Goal: among 15 films with (100) faces, find one with an ionisation energy of 7.3 eV (tolerance 0.1 eV). Each candidate is calculated separately in the unnamed code at the PBEsol level.

Listed here: band gap for every candidate, taken from earlier calculations.

<table>
<tr><th>candidate</th><th>crystal structure</th><th>film</th><th>band gap (eV)</th></tr>
<tr><td>Li3PS4(100)</td><td>I-42m</td><td>11.1 Å</td><td>2.237</td></tr>
<tr><td>ZrO2(100)</td><td>Pca2_1</td><td>7.9 Å</td><td>3.594</td></tr>
<tr><td>HgSO4(100)</td><td>Pmn2_1</td><td>6.6 Å</td><td>1.823</td></tr>
<tr><td>GaAlN2(100)</td><td>P-4m2</td><td>4.7 Å</td><td>1.371</td></tr>
<tr><td>ZrTiO4(100)</td><td>I-4m2</td><td>5.8 Å</td><td>2.614</td></tr>
<tr><td>MgZnHgTe3(100)</td><td>Imm2</td><td>11.2 Å</td><td>1.191</td></tr>
<tr><td>CsRbO2(100)</td><td>Imm2</td><td>10.5 Å</td><td>0.960</td></tr>
<tr><td>TeO2(100)</td><td>P4_12_12</td><td>9.7 Å</td><td>2.744</td></tr>
<tr><td>CuBiS2(100)</td><td>Pnma</td><td>9.2 Å</td><td>0.361</td></tr>
<tr><td>ZnCd2Te3(100)</td><td>Imm2</td><td>4.5 Å</td><td>2.089</td></tr>
<tr><td>Ca2SnO4(100)</td><td>Pbam</td><td>14.3 Å</td><td>1.845</td></tr>
<tr><td>Ba2ZrO4(100)</td><td>I4/mmm</td><td>8.3 Å</td><td>2.886</td></tr>
<tr><td>Zn2CdTe3(100)</td><td>I-4m2</td><td>6.6 Å</td><td>1.437</td></tr>
<tr><td>Ag2S3(100)</td><td>Fdd2</td><td>15.0 Å</td><td>0.835</td></tr>
<tr><td>In3AsP2(100)</td><td>Imm2</td><td>8.4 Å</td><td>1.127</td></tr>
</table>

Guide for the choice: in earlier results for films with (100) faces, band gap and ionisation energy mostly rise together.

The first calculation, for ZnCd2Te3(100), gives 5.4 eV.

To bring the value up, ZrO2(100) is chosen (band gap 3.594 eV, larger). Result: 7.3 eV.

That matches. Search done after two runs.